The task: find one of 9 films with (110) faces whose ionisation energy is 6.2 eV, within 0.1 eV. We calculate candidates one by one with PBE+D3(BJ) in CP2K. We take the structures as relaxed with PBEsol.

Earlier calculations give the band gap of each candidate. The table lists them.

| candidate | crystal structure | film | band gap (eV) |
|---|---|---|---|
| Mg3ZnO4(110) | P4/mmm | 6.3 Å | 2.3 |
| ZnSe2(110) | Pa-3 | 6.6 Å | 0.8 |
| Mg2As2O7(110) | C2/m | 15.3 Å | 3.1 |
| GaP(110) | zinc blende | 17.3 Å | 1.0 |
| InN(110) | zinc blende | 8.8 Å | 0.5 |
| MgS(110) | rock salt | 5.5 Å | 0.5 |
| NaF(110) | rock salt | 16.4 Å | 5.0 |
| LiZnN(110) | half-Heusler | 10.3 Å | 0.7 |
| MgO(110) | rock salt | 22.3 Å | 2.1 |

Earlier results for films with (110) faces show that those with a larger band gap mostly have a higher ionisation energy. We use this to guide the choice.

We start with GaP(110). The result is 5.3 eV.

Below the target. Next comes Mg3ZnO4(110), with a larger band gap of 2.3 eV. It gives 4.8 eV.

Here the guide does not hold. Mg3ZnO4(110) moves away from the target, so the band gap is not the whole story. We go on. We need a higher value, so we move to a larger band gap. NaF(110) has 5.0 eV and gives 6.2 eV.

This is the crystal we are looking for, so the search ends.